Searching crystals that contain lanthanum for a target mean nearest-neighbour distance

The aim is to find, among 12 crystals that contain lanthanum, a crystal whose mean nearest-neighbour distance is 2.1830 Å within 0.0090 Å. Each candidate is calculated in turn with MACE-MPA-0+D3(BJ) in MACE.

Already available for each candidate is its mean atomic mass, as follows.

\begin{tabular}{lr}
\hline
candidate & mean atomic mass (u) \\
\hline
LaScAl2O6 (R3) & 33 \\
LaYAl2O6 (Imm2) & 38 \\
La2ScAlO6 (I4/m) & 45 \\
La3YAl4O12 (Im-3m) & 40 \\
KLaZrSnO6 (I-4) & 48 \\
La2ZnSnO6 (Fm-3m) & 56 \\
LaTaSiGeO8 (I-4m2) & 46 \\
LaTiAl2O6 (I-42m) & 34 \\
LaYO3 (P-3m1) & 55 \\
LaLuAl2O6 (I-42m) & 46 \\
LaYAl2O6 (P4/mmm) & 38 \\
LaYTaNbO8 (C2) & 52 \\
\hline
\end{tabular}

Earlier results for crystals that contain lanthanum link mean atomic mass and mean nearest-neighbour distance: where the mean atomic mass is higher, the mean nearest-neighbour distance is mostly larger. This rule guides the search. The first candidate is LaYAl2O6 (Imm2), and its mean nearest-neighbour distance comes out as 1.9875 Å. The result is too low. Next is KLaZrSnO6, whose mean atomic mass is higher at 48 u, and it gives 2.1814 Å. This crystal meets the target within the tolerance, which ends the search.